Among 11 crystals that contain iron, we want one with a density of states near the Fermi level of 1.11 states/eV per atom, give or take 0.02 states/eV per atom. The calculations use PBEsol in GPAW 26.7.0 and treat one candidate per run. The crystal structures were relaxed beforehand with PBE, a different method from the one used for these values.

For every candidate, the mean atomic mass is known beforehand and given below.

```
candidate   structure  mean atomic mass (u)
Fe2PdRu        P4/mmm                 79.80
FeNi           P4/nmm                 57.27
Fe2Co7Pt         P3m1                 71.93
NaFeNiAs2       I-4m2                 57.47
Fe3CoNi2       P4/mmm                 57.31
Fe3Co            Cmmm                 56.62
AlFe3           Fm-3m                 48.63
Mn2CdFe4Pb       R-3m                 81.61
MnFePd2        P4/mmm                 80.91
MgFe2B2        I4/mmm                 31.52
LaZrFe4Si4       C2/m                 56.59
```

Earlier results for crystals that contain iron show that those with a higher mean atomic mass mostly have a higher density of states near the Fermi level. This guides which candidate to try next.

We start with LaZrFe4Si4, which gives 0.80 states/eV per atom. The result is below the target. We move to a crystal with a higher mean atomic mass, Fe2PdRu at 79.80 u, and obtain 1.10 states/eV per atom. Its result is within the tolerance, so the search stops here with this crystal as the answer.